**Screening crystals of space group P4/nmm for a specified shear modulus**

The question in this section is which of 15 crystals of space group P4/nmm has a shear modulus of 65.4 GPa, to within 3.0 GPa. The shear modulus was calculated one candidate at a time with PET-OMat-S in UPET. Earlier calculations give the volume per atom for every candidate, as shown in the following table.

| candidate | volume per atom (Å³) |
|---|---|
| CaClF | 17.671 |
| Cr4AlGa | 12.671 |
| LiMgAs | 17.615 |
| CoNiPd4 | 13.935 |
| NiPd | 13.111 |
| LaZn2AlAs | 20.742 |
| CrWN | 10.749 |
| FeCoPtMo | 13.450 |
| KMgSb | 32.623 |
| KMgAs | 27.523 |
| NaEuInHg | 28.204 |
| KMgBi | 34.769 |
| ThSb2 | 29.866 |
| KNaTe | 35.853 |
| VSiGe | 13.930 |

Among crystals of space group P4/nmm, previous results show that the shear modulus is mostly lower where the volume per atom is larger, so the choice was guided by the volume per atom. I began with LiMgAs, which gives 39.2 GPa. As this is too low, a crystal with a smaller volume per atom was needed, and CrWN, at 10.749 Å³, gives 129.9 GPa. A linear estimate based on the last two results suggests a volume per atom of about 15.632 Å³. Of the remaining crystals, CoNiPd4 (13.935 Å³) lies nearest to this, and its result is 64.1 GPa. The result is within the tolerance of the target, which means this is the crystal being looked for. The search took three runs.